Task: which of 10 films with (110) faces has an electron affinity of 1.23 eV, within 0.10 eV? We calculate the electron affinity with PBE in VASP 6.6.1, one candidate at a time.

Earlier calculations give the band gap of each candidate. The table lists them.

| candidate | crystal structure | film | band gap (eV) |
|---|---|---|---|
| BAs(110) | zinc blende | 11.9 Å | 0.192 |
| Sc2Al2InN5(110) | C2/m | 8.8 Å | 0.627 |
| Cs2KScCl6(110) | Fm-3m | 7.8 Å | 4.072 |
| CsTlICl(110) | P4mm | 10.5 Å | 2.921 |
| Ga2InP3(110) | Cmc2_1 | 3.9 Å | 2.123 |
| Na2Te(110) | antifluorite | 12.9 Å | 1.950 |
| TiSnS4(110) | Imma | 10.2 Å | 0.858 |
| Cs3K2Cl5(110) | P4/mmm | 8.6 Å | 4.116 |
| NbNO(110) | I4_1md | 8.4 Å | 1.747 |
| SiC(110) | zinc blende | 15.5 Å, H-capped | 1.687 |

Which candidate comes next? For films with (110) faces, earlier results help. A larger band gap there mostly means a smaller electron affinity.

Candidate 1 is Na2Te(110). We get an electron affinity of 2.68 eV.

The result is too high. Next comes a crystal with a larger band gap. We take CsTlICl(110) (2.921 eV) and get 2.10 eV.

This is too high. So we pick a crystal with a larger band gap: Cs2KScCl6(110), with 4.072 eV. It gives 2.38 eV.

With Cs2KScCl6(110), we are further from the target than before. The rule of thumb is not exact, and the band gap is not the whole story. We continue. With the result above the target, the next choice is Cs3K2Cl5(110), which has a larger band gap of 4.116 eV. Its result is 1.21 eV.

This matches the target of 1.23 eV. The search ends here.